At which strain along [0001] under uniaxial stress does Al2InBP4 (P3m1) have a mean nearest-neighbour distance of 2.278 Å, within 0.001 Å? This is determined with GFN1-xTB calculations in tblite. The answer must come from runs at -0.75, 0, +0.75 and +1.5 %, since these are the only settings that can be computed.

At 0 %, the result is 2.281 Å.

Stretching a crystal usually moves its atoms apart. As the value is too high, −0.75 % is the next setting to try. It gives 2.278 Å. That meets the target within the tolerance. The search stops here after two runs.